To identify the biaxial strain in the (001) plane giving a mean nearest-neighbour distance of 2.3474 Å (tolerance 0.0020 Å) for CaMnFeP2 (I-4m2), we performed PBEsol calculations in VASP at several settings. Runs are available at -2, -1, 0, +1 and +2 % and at no other settings.

The first run, at -2 %, gives 2.3398 Å. The value obtained so far is too low. Since stretching a crystal usually moves its atoms apart, the next run was made at -1 %, which gives 2.3487 Å. This lies within the tolerance, and the search ends here.